I wanted to know at which biaxial strain in the (0001) plane the elastic constant C44 of AlB2PN2 (P3m1) would come to 42.6 GPa, within 2.0 GPa. This was worked out with PBEsol calculations in Quantum ESPRESSO. For this question, the available settings were -3, -2, -1 and 0 %, and each run used one of these values.

The first setting tried was 0 %, and the result was 85.5 GPa. With the first result too high at the outermost setting, only one direction was left to search. I then ran -2 %, and it gave 61.5 GPa.

The last two runs, joined by a straight line, pointed to about -3.6 %. Since the nearest available setting was -3 %, the run was made there. It gave 42.4 GPa. The result was within the tolerance, and the search ended here after three runs.